# Biaxial strain in the (010) plane as a control parameter for the volume per atom of Ta2WMoC4 (Amm2)

For Ta2WMoC4 (Amm2), the biaxial strain in the (010) plane is sought at which the volume per atom comes to 10.650 Å³, with a tolerance of 0.050 Å³. The runs are PBEsol calculations performed in the unnamed plane-wave code. The set of settings at which runs are possible is limited to -3, -1.5, 0, +1.5 and +3 %.

A first calculation at 0 % gives 10.751 Å³. The current value is too high. It is known that stretching a crystal usually gives it more volume. The search therefore moves to −3 %, which yields 10.242 Å³.

The results at −3 % and 0 % lie on opposite sides of the target. At −1.5 %, between these two settings, the value is 10.492 Å³. Between −1.5 % and 0 %, two neighbouring settings, the result passes through the target value of 10.650 Å³, yet neither setting gives a result within the tolerance. 0 % is the closer of the two, with 10.751 Å³. By linear interpolation, the target would be reached at about −0.6 %.